# Mean nearest-neighbour distance of SiC (P3m1) versus biaxial strain in the (10-10) plane: search for a target value

For SiC (P3m1), the biaxial strain in the (10-10) plane giving a mean nearest-neighbour distance of 1.8553 Å (within 0.0020 Å) is determined by PBEsol calculations in Quantum ESPRESSO 7.5. Calculations are available only at -2.4, -1.2, 0, +1.2 and +2.4 %.

A first run at +1.2 % gives 1.8891 Å. Because stretching a crystal usually moves its atoms apart, a value that is too high points to the next setting, -1.2 %. It gives 1.8712 Å.

Fitting a straight line to the last two runs puts the target near -3.3 %. At -2.4 %, the nearest available setting, the result is 1.8554 Å. This is within tolerance of the target, 1.8553 Å, and the search ends after three runs.